# Exercise: finding a wanted Debye temperature among crystals of two elements

Exercise: search 13 crystals of two elements for a Debye temperature of 137.6 K. The tolerance is 10.0 K. We calculate one candidate at a time with MACE-MPA-0 in MACE.

Before starting, we collect the volume per atom of each candidate. These results come from earlier calculations and appear in the table below.

| candidate | volume per atom (Å³) |
|---|---|
| FeRh (CsCl type) | 13.7 |
| NiRh2 (Immm) | 13.3 |
| ThNi2 (cubic Laves) | 16.6 |
| HgO (wurtzite) | 18.7 |
| Co2Ir (CdI2 type) | 12.4 |
| Ta5Co11 (P4mm) | 12.8 |
| In2Ni (I4/mcm) | 18.9 |
| TaAs2 (I4/mmm) | 17.0 |
| Co3Ag (Cu3Au type) | 12.6 |
| WMo (CsCl type) | 15.8 |
| Ga6O (R-3m) | 21.2 |
| FePd3 (Cu3Au type) | 14.8 |
| ThPt (Cmcm) | 24.6 |

We can use a trend found in earlier results for crystals of two elements. In these crystals, the Debye temperature is mostly lower where the volume per atom is larger. That guides our choice. A first calculation for Ta5Co11 yields a Debye temperature of 355.6 K. Too high. Next comes In2Ni, with a larger volume per atom of 18.9 Å³. It yields 253.5 K. The result exceeds the target. The next candidate should have a larger volume per atom. We take Ga6O, whose volume per atom is 21.2 Å³, and obtain 249.9 K. That value is too high. A larger volume per atom should help, so we try ThPt (24.6 Å³). The result is 142.1 K. The tolerance is met. We have found the crystal after four runs.